This section searches 12 crystals that contain tantalum for a formation energy of −0.8014 eV/atom, within 0.0300 eV/atom. Each candidate is calculated in turn with PBE+D3(BJ) in GPAW 26.7.0.

Previous calculations provide the mean nearest-neighbour distance of all candidates. The table below lists them.

\begin{tabular}{lrr}
\hline
candidate & structure & mean nearest-neighbour distance (Å) \\
\hline
TaAsF8 & Cmmm & 1.905 \\
TaNb3S8 & P3m1 & 2.464 \\
TaTeS & P-6m2 & 2.639 \\
TaSnS4 & P2/m & 2.489 \\
TaPBr & P-3m1 & 2.572 \\
Ta2GaBiSe8 & P2 & 2.548 \\
Ta2Mo2SeS7 & P3m1 & 2.445 \\
ZrTaS4 & P-6m2 & 2.517 \\
TaMoAs2Cl2 & Cm & 2.476 \\
HfTaVSe6 & R3 & 2.561 \\
TaS2 & P6\_3/mmc & 2.468 \\
TaW2MoS8 & P-6m2 & 2.420 \\
\hline
\end{tabular}

The choice of candidates is guided by earlier results. For crystals that contain tantalum, those with a larger mean nearest-neighbour distance mostly have a higher formation energy.

Candidate 1 is Ta2Mo2SeS7, with a formation energy of −1.0299 eV/atom. The target is higher than this. A larger mean nearest-neighbour distance is needed. Ta2GaBiSe8, with 2.548 Å, yields −0.5210 eV/atom. A linear estimate from the last two results gives a mean nearest-neighbour distance of about 2.491 Å. The closest remaining candidate is TaSnS4, with 2.489 Å. Its result is −0.8073 eV/atom. The tolerance is met. The search ends after three runs.